Goal: the biaxial strain in the (0001) plane at which the volume per atom of Ag2Au5 (R-3m) reaches 18.00 Å³, within 0.03 Å³. Calculations with PBE in VASP answer this. Only the settings -1.5, -0.75, 0, +0.75 and +1.5 % are available for runs.

Run 1 at 0 % gives 17.88 Å³.

So far the result is too low, and stretching a crystal usually gives it more volume. The search therefore moves to +0.75 %, giving 18.00 Å³. This is close enough to the target, and the search ends after two runs.